Finding a crystal with a target minimum direct gap among crystals of space group R3

Which of 9 crystals of space group R3 has a minimum direct gap of 3.161 eV, within 0.080 eV? We calculate the minimum direct gap one candidate at a time with RPBE in SIESTA 5.4.2. All crystals entered the calculations in structures previously relaxed with PBE.

The table below lists the mean atomic mass of each candidate, which is already known:

| candidate | mean atomic mass (u) |
|---|---|
| GaIn3O6 | 51.02 |
| Li7NbO6 | 16.96 |
| NaLiNb2O6 | 31.17 |
| Mg2GeSnO6 | 33.59 |
| MgZnSiGeO6 | 28.64 |
| LaYCr2O6 | 42.78 |
| Li2TiWO6 | 34.16 |
| Li7BiO6 | 25.25 |
| Li7SbO6 | 19.02 |

In earlier results for crystals of space group R3, the mean atomic mass and the minimum direct gap mostly moved in opposite directions, with a higher mean atomic mass matching a smaller minimum direct gap. This informs which candidate comes next. The calculation for LaYCr2O6, the first candidate, yields a minimum direct gap of 1.585 eV. Too low. The next choice is MgZnSiGeO6, whose mean atomic mass of 28.64 u is lower, and its result is 3.600 eV. From the last two results, a linear estimate points to a mean atomic mass of roughly 31.72 u. Among those left, NaLiNb2O6 is closest with 31.17 u. It returns 3.200 eV. The result is close enough to 3.161 eV, and this crystal completes the search.